At what biaxial strain in the (110) plane does the electronic permittivity of MgGa2GeN4 (I-4) come to 5.877, within 0.030? This is settled by calculations with the unnamed code using PBEsol. In practice this question can only be addressed at -1.5, 0, +1.5 and +3 %, since these are the only settings at which runs are possible.

The opening run is made at +3 % and returns 5.956. A value that is too high at the very end of the range leaves only the settings on one side to be tried, and the search accordingly moved to 0 %, where the result was 5.652. With the target enclosed by the values at 0 % and +3 %, a run at the intermediate setting +1.5 % follows, giving 5.783. The search thus closed without success. Between the adjacent settings +1.5 % and +3 % the result passes through the target of 5.877, yet neither of them lies within the tolerance. The nearer is +3 %, which gives 5.956, and linear interpolation between the two results points to a setting of about +2.3 %.

The runs described above are collected in the following table in the order in which they were carried out.

| strain (%) | electronic relative permittivity |
|---|---|
| 3 | 5.956 |
| 0 | 5.652 |
| 1.5 | 5.783 |